The question here: at what pressure does the lattice parameter b of Si2Ge3C (Imm2) reach 3.6530 Å, within 0.0070 Å? We answer it with PBEsol calculations in VASP 6.6.1. Only the settings 0, 5, 10 and 15 GPa can actually be computed here.

Starting at 0 GPa, we obtain 3.7087 Å.

So far the result is too high. We know that pressure usually shortens the lattice parameters. That points us to 5 GPa, and this run gives 3.6507 Å. This lands close enough to 3.6530 Å, and we stop.